## Which crystal fits? A target effective electron mass among crystals that contain lead

We search 14 crystals that contain lead for an effective electron mass of 0.41 mₑ, within 0.04 mₑ. Each candidate needs its own calculation. These use r2SCAN in VASP 6.6.1. The crystal structures were relaxed beforehand with PBEsol. Previous calculations provide the band gap for all candidates. They are listed in the following table.

| candidate | structure | band gap (eV) |
|---|---|---|
| SnPbB2O6 | R-3 | 3.94 |
| CaPbF4 | R-3m | 5.01 |
| HfTa2PbSe8 | Cm | 0.35 |
| Ge3PbS4 | Cm | 0.67 |
| Pb5Te4S | I4/mmm | 0.56 |
| CaSn2PbO6 | P4/mmm | 2.38 |
| SiPb6O8 | P6_3mc | 2.71 |
| Si20Ge2SnPb | P1 | 0.34 |
| HfTiPb2O6 | R3m | 2.95 |
| ScNbPb2O6 | Amm2 | 3.01 |
| Y2SnPbO6 | R32 | 1.42 |
| ZrHfPb2O6 | Amm2 | 2.62 |
| Ag2PbS2 | P-3m1 | 0.57 |
| Ge3PbSe4 | Cm | 0.35 |

Earlier data on crystals that contain lead help here. In these, the effective electron mass is mostly larger where the band gap is larger. This tells us which candidate to try.

The first calculation is for CaSn2PbO6. It gives 0.27 mₑ. The last result is too low. We therefore try SiPb6O8, whose band gap of 2.71 eV is larger. This gives 0.42 mₑ. The result is close enough to the target. This crystal is the answer.